The task is to find the biaxial strain in the (001) plane at which Hf2W2N5 (C2/m) has a density of 12.520 g/cm³, to within 0.030 g/cm³. The calculations use PET-OMat-S in UPET. Only the following settings are available for runs: 0, +1.5, +3 and +4.5 %.

The run at 0 % comes first and gives 12.731 g/cm³.

Here stretching a crystal usually lowers its density. With the value so far too high, that places the next run at +3 %, and the result there is 12.291 g/cm³.

A straight line through the last two runs reaches the target at about +1.4 %. The nearest available setting is +1.5 %, which gives 12.518 g/cm³.

Since this is within the tolerance, the search is finished after three runs.